### Search over strain along [0001] under uniaxial stress for a chosen Fermi velocity of CuSn (NiAs type)

Aim of these runs: find the strain along [0001] under uniaxial stress at which the Fermi velocity of CuSn (NiAs type) comes to 11.02 ×10⁵ m/s within 0.01 ×10⁵ m/s. Method: PBE, program: GPAW. The settings available to me are 0, +0.75, +1.5 and +2.25 %, and no others.

First run at 0 %: 11.06 ×10⁵ m/s. With the first run at an end of the range and its value too high, only settings on one side remain. I tried +1.5 % and got 10.93 ×10⁵ m/s.

The linear estimate from the last two runs is about +0.46 %. Nearest setting available: +0.75 %. Result: 10.99 ×10⁵ m/s. Search finished with no setting inside the tolerance. 0 % and +0.75 % sit next to each other and their results enclose 11.02 ×10⁵ m/s. The better of the two is +0.75 %, giving 10.99 ×10⁵ m/s. A straight line through both results crosses 11.02 ×10⁵ m/s at about +0.43 %.